### Screening of crystals of space group P3m1 that contain selenium for a target minimum direct gap

To identify which of 13 crystals of space group P3m1 that contain selenium reaches a minimum direct gap of 0.337 eV within 0.040 eV, the minimum direct gap is calculated candidate by candidate with rev-vdW-DF2 as implemented in Quantum ESPRESSO.

The formation energy of each candidate, known from earlier calculations, is listed in the following table.

| candidate | formation energy (eV/atom) |
|---|---|
| Hf2PtSe4S2 | -1.1155 |
| TiSn4Se2S8 | -0.6321 |
| Ge2SnTeSe2 | -0.2651 |
| Zr2Sn3Se5S5 | -0.8857 |
| WMoSeS3 | -0.8919 |
| Ge2SnTe2Se | -0.2032 |
| Pt2SnSe3S3 | -0.3848 |
| W3MoTeSe7 | -0.5045 |
| Al2TeSe | -0.5338 |
| Ge3TeSeS | -0.2286 |
| W3MoSe6S2 | -0.6742 |
| Ga4TeSe3 | -0.4798 |
| Hf5Se7S3 | -1.4620 |

Among crystals of space group P3m1 that contain selenium, a higher formation energy has been found in earlier results to go mostly with a smaller minimum direct gap, and the selection was guided accordingly. The first candidate is Hf2PtSe4S2, for which a minimum direct gap of 1.032 eV is obtained. To lower the result, a crystal with a higher formation energy is selected: Ga4TeSe3 (-0.4798 eV/atom). Its calculation yields 0.346 eV. This crystal meets the target within the tolerance and is thus the one being looked for.